Objective: the pressure at which Co3Ru2Si10 (R-3m) has a lattice parameter a of 3.769 Å, to within 0.003 Å. Method: MACE-MPA-0 as implemented in MACE. Calculations are available only at the following settings: 0, 2.5, 5, 7.5 and 10 GPa.

At 0 GPa, the initial calculation yields 3.821 Å. The current value is too high. Since pressure usually shortens the lattice parameters, the next run uses 5 GPa and gives 3.784 Å. A straight line through the last two runs reaches the target at about 7.0 GPa. The nearest available setting, 7.5 GPa, gives 3.768 Å. This meets the target of 3.769 Å within tolerance, and the search stops.